**Screening crystals that contain phosphorus by extinction coefficient at 589 nm**

Which of 10 crystals that contain phosphorus has an extinction coefficient at 589 nm of 2.5, within 0.1? To find out, I calculated the extinction coefficient at 589 nm with r2SCAN in VASP for one candidate after another. From earlier calculations I already have the band gap of every candidate. They are listed here:

```
candidate   structure  band gap (eV)
CaMg2PN        P4/mmm            0.6
CdGeP2          P-4m2            0.0
MgBeGe2P4         I-4            1.5
Cd2Cu2AsP       P-6m2            0.0
GeSnP2          I-42d            0.0
MgAs3P             Pc            0.4
MgBe3Ge4P8         C2            1.3
Mg2PN3         Cmc2_1            4.4
CuGeP2          I-42d            0.0
MgSiP2          I-42d            1.6
```

Earlier results show that, among crystals that contain phosphorus, a larger band gap mostly goes with a lower extinction coefficient at 589 nm. This guided which candidate I tried next.

I started with MgBeGe2P4, whose extinction coefficient at 589 nm came out as 0.2. Too low. I picked Cd2Cu2AsP next, with a smaller band gap of 0.0 eV, and obtained 2.5. With this result within the tolerance, the search is over after two runs, and this is the crystal I was after.